# Matching a required elastic constant C44 within crystals of space group I4mm that contain indium

The search covers 9 crystals of space group I4mm that contain indium, and ends when a candidate with an elastic constant C44 of 26 GPa, within 4 GPa, is found. Each PBEsol calculation is done in VASP.

Each candidate's formation energy is already known from earlier work and is given in the table below.

```
candidate,formation energy (eV/atom)
SrMg2InGe,-0.41
Sc3Al3InN7,-1.35
Y2Sc4InN7,-1.65
LaScInN3,-1.02
SrMg2InSn,-0.42
LuScInN3,-1.26
SrMg2ZnIn,-0.23
SrMg2AlIn,-0.22
YScInN3,-1.22
```

Among crystals of space group I4mm that contain indium, a higher formation energy has mostly gone with a lower elastic constant C44 in earlier results. The search uses this to pick the next candidate.

First, SrMg2InGe is calculated: 38 GPa. The result exceeds the target, so a crystal with a higher formation energy is needed. SrMg2ZnIn, with −0.23 eV/atom, gives 27 GPa. With this result the crystal sought has been found, and the search ends.